# What thickness of a film with (11-20) faces gives MgO (wurtzite) the mean nearest-neighbour distance we want?

The question here is which thickness of a film with (11-20) faces brings the mean nearest-neighbour distance of MgO (wurtzite) to 1.9363 Å, within 0.0020 Å. We answer it with PET-OMat-S calculations in UPET. Only 6.6, 9.9, 13.2 and 16.5 Å are available as settings for the runs.

A first calculation at 9.9 Å yields 1.9556 Å. That is too high, and a single run does not show which way to go, so the next run is at 13.2 Å. It gives 1.9650 Å. Since the value drifted further from the target, we switch to the other side, at 6.6 Å, and get 1.9376 Å. That is close enough, and the search ends.

For reference, here are all the runs, in the order they were carried out.

| thickness (Å) | mean nearest-neighbour distance (Å) |
|---|---|
| 9.9 | 1.9556 |
| 13.2 | 1.9650 |
| 6.6 | 1.9376 |